Searching point defects in crystals that contain tellurium for a crystal with a wanted change in volume per atom

Which of 13 point defects in crystals that contain tellurium has a change in volume per atom of -1.394 %, within 0.200 %? We calculate the change in volume per atom one candidate at a time with r2SCAN in VASP.

For each candidate, the distance to the site's neighbours is already known from earlier calculations:

```
candidate	crystal structure	defect	mean distance to neighbours (Å)
Cd2TeSe	P-4m2	In-doped, cell of 32 atoms	2.817
GaIn2Te2Se	P3m1	25% Pb	3.254
ZnCd2Hg2Te5	R3m	6.67% Sb	2.666
Cd3TeSe2	P6_3mc	Zn-doped, cell of 36 atoms	2.509
Cd4Te3Se	Pmm2	Cl-doped, cell of 32 atoms	2.857
MgCdHgTe3	P3m1	16.7% Cu	2.596
GaAgTe2	I-42d	P-doped, cell of 32 atoms	2.720
ReMoTe2S2	Imm2	N-doped, cell of 24 atoms	1.989
LiInTe2	I-42d	Sn-doped, cell of 32 atoms	2.930
Mg4CdTe4Se	R-3m	25% Sb	3.106
Mg3Te2Se	C2/m	12.5% Cl	3.015
NbAu3Te4	P-43m	Mg-doped, cell of 32 atoms	2.750
Tl5Te3	I4/mcm	Se-doped, cell of 32 atoms	3.489
```

We are guided by a trend from earlier results for point defects in crystals that contain tellurium: a larger distance to the site's neighbours mostly comes with a larger change in volume per atom.

In-doped Cd2TeSe comes first, and its change in volume per atom is 0.988 %. The value is above the target. The next candidate should have a smaller distance to the site's neighbours. Zn-doped Cd3TeSe2 has 2.509 Å, and it gives -1.317 %. That matches the target of -1.394 %, so this is the crystal sought.